Which of 11 crystals of space group Cm has a band gap of 2.16 eV, within 0.07 eV? The band gap is calculated with HSE06@PBE in GPAW, one candidate at a time. Before these calculations, the structures had already been relaxed with r2SCAN+D3(BJ). The mean atomic mass of each candidate is known in advance, as the table shows:

```
candidate,mean atomic mass (u)
Sb4Te3Se3,111
Sb6Te4Se4S,106
Sn3Se5S,87
BiSb3S6,77
AlGaBN3,25
In4TeSeS2,91
GeSnBi4Te8,146
Al2Ga4Se3S3,55
In3Se2S,89
Ga6Te4SeS,87
GaIn3Se3S,85
```

The choice of candidates draws on a trend seen in crystals of space group Cm. There, a higher mean atomic mass mostly goes with a smaller band gap.

The first candidate is AlGaBN3. Its band gap comes out at 2.83 eV. This is above the target. A candidate with a higher mean atomic mass should help, and Al2Ga4Se3S3 has one, at 55 u. Its result is 2.11 eV. This crystal is the one the search was looking for.